The task is to find the biaxial strain in the (0001) plane at which CdS (wurtzite) has a minimum direct gap of 0.947 eV, within 0.007 eV, using LDA in VASP 6.6.1. Calculations are available only at 0, +1.5, +3 and +4.5 %.

At +1.5 %, the first run gives 1.013 eV.

The result lies above the target, and one run cannot tell which way to move. Trying +4.5 % gives 0.889 eV.

The last two runs, joined by a straight line, point to about +3.1 %. At +3 %, the nearest available setting, the value is 0.944 eV.

This meets the target of 0.947 eV within the tolerance after three runs.